The aim is to find which of 16 crystals that contain arsenic has an estimated Vickers hardness of 2.5 GPa to within 0.1 GPa. Candidates are taken one at a time and calculated with PET-OMat-S in UPET 0.3.1. The candidates and their formation energy, as known from earlier calculations, are these:

```
candidate           formation energy (eV/atom)
Al3Sb2As (Cc)                          −0.2446
Ga3InSb3As (Amm2)                      −0.1639
AlIn2SbAs2 (Imm2)                      −0.2175
GaIn7Sb7As (R3m)                       −0.1177
Al3Ga3As4P2 (Cm)                       −0.4400
In4Sb2AsP (P-42m)                      −0.1411
GaIn2As3 (I-4m2)                       −0.2501
Al2GaInSb3As (Pm)                      −0.1751
AlInAs2 (P-4m2)                        −0.3426
AlAs (zinc blende)                     −0.4808
Ga5As2P3 (Cm)                          −0.3801
Al2Ga2Sb3As (Fmm2)                     −0.1963
AlGaInAs3 (Pmm2)                       −0.3318
AlGa3SbAs3 (R3m)                       −0.2884
Al3BAs4 (P-43m)                        −0.2412
AlGaSbAs (P3m1)                        −0.2442
```

In crystals that contain arsenic, as earlier results show, the estimated Vickers hardness mostly decreases as the formation energy becomes higher. This served as our guide in the search. First we calculate Al3Ga3As4P2 and obtain 6.3 GPa. Since the value is too high, the next choice is GaIn7Sb7As, with a higher formation energy of −0.1177 eV/atom. Its result is 2.6 GPa. Since this crystal meets the target, we stop here.